# Searching over biaxial strain in the (0001) plane for a target density in PtSnS4 (P3m1)

At which biaxial strain in the (0001) plane does the density of PtSnS4 (P3m1) come to 6.107 g/cm³, within 0.005 g/cm³? I answered this with LDA calculations in GPAW. Runs can be done at -0.8, 0, +0.8 and +1.6 % and at no other setting.

At +0.8 %, the first run gave 6.140 g/cm³. At this point the result was too high. It is known that stretching a crystal usually lowers its density, and that told me which side to search on. The next setting was +1.6 %, with a result of 6.105 g/cm³. Since this lies within the tolerance, no further runs were needed. The search took two runs in total.